This memo describes a search for the strain along [110] under uniaxial stress at which Cu2HgGeS4 (I-42m) has a band gap of 0.247 eV, with a tolerance of 0.005 eV. The calculations use r2SCAN in VASP 6.6.1. Calculations are available only at the following settings: 0, +0.75, +1.5 and +2.25 %.

The search begins at 0 %, which gives 0.319 eV. With the first run at the limit of the range giving too high a value, the remaining settings all lie on one side of it. Of these, +0.75 % is taken next. The result is 0.283 eV.

Using a linear estimate from the last two runs, the target lies at about +1.50 %. The nearest available setting, +1.5 %, gives 0.246 eV. The result agrees with the target of 0.247 eV within the tolerance, so no further runs are needed.